What strain along [001] under uniaxial stress puts the volume per atom of GaBi (zinc blende) at 31.890 Å³? Within 0.020 Å³ is good enough. We try settings one by one with r2SCAN in the unnamed code. We can't pick any setting we like. We can run at -1.6, -0.8, 0, +0.8 and +1.6 %, and only there.

Let's begin at 0 %. We get 32.065 Å³. Right now we are too high. Here is the physics: stretching a crystal usually gives it more volume. That points to -0.8 %. The result is 31.981 Å³. Draw a straight line through the last two runs. It hits the target at about -1.67 %. The nearest setting we can use is -1.6 %. There we get 31.899 Å³. That is within the tolerance. We stop here.